At what strain along [100] under uniaxial stress does the density of Al3GaIn2N6 (Cm) come to 5.367 g/cm³ within 0.006 g/cm³? I determined this with PET-MAD-S 1.6+D3(BJ) calculations in UPET 0.3.1. The available runs cover -2.4, -1.2, 0, +1.2 and +2.4 % and nothing in between.

At 0 % the result is 5.342 g/cm³. At this point the value was too low, and it is known that stretching a crystal usually lowers its density. Following that, I tried -2.4 %, which gave 5.402 g/cm³. A linear estimate gives about -1.0 %. The nearest available setting is -1.2 %, and there the value is 5.371 g/cm³. That is within the tolerance, so I ended the search here after three runs.